A target mean nearest-neighbour distance among crystals that contain iron

Using GPAW with PBE, the workflow calculates the mean nearest-neighbour distance of 14 crystals that contain iron one by one until it finds a value of 2.7468 Å, within 0.0300 Å. For all candidates the mean atomic mass is known in advance, as the following table shows.

```
candidate  structure  mean atomic mass (u)
Fe2PdIr       P4/mmm                   103
FeTe       NiAs type                    92
Fe3Si          Fm-3m                    49
FeNi2Ir        P-3m1                    91
Al9CdFeMo      P-6m2                    42
Fe2Sb         P4/nmm                    78
MgFeCo2      Heusler                    50
Fe2NiPt         P2/m                    91
FeCoCl2F2       Cmmm                    37
FeO         P4_2/mmc                    36
Fe3Cu5          Pmm2                    61
GeFe2O4       spinel                    35
TaFeN2         P-6m2                    66
MnFe2Pt9      P4/mmm                   160
```

Among crystals that contain iron, earlier results show that those with a higher mean atomic mass mostly have a larger mean nearest-neighbour distance. This guides the choice of the next candidate.

Starting the search, TaFeN2 is calculated first and gives 2.1727 Å.

The result falls short of the target, so the search moves to MnFe2Pt9, whose mean atomic mass of 160 u is higher. It gives 2.7561 Å.

With this value the crystal meets the requirement, and no further candidates need to be calculated.